The question addressed is at which biaxial strain in its plane the minimum direct gap of Sb2Te2Se (single layer) comes to 0.843 eV, within 0.004 eV. It is answered with PBE+D3(BJ) calculations in Quantum ESPRESSO. The calculations were performed on structures relaxed in advance with PBEsol. Only the settings -3, -1.5, 0, +1.5 and +3 % are available for runs.

The initial calculation is performed at 0 % and yields 0.881 eV. The value lies above the target. To establish the direction, a further run is made at +1.5 %, which gives 0.841 eV. The tolerance is met, and the search is concluded after two runs. Interpolated between the calculated points, the setting for exactly 0.843 eV is about +1.43 %.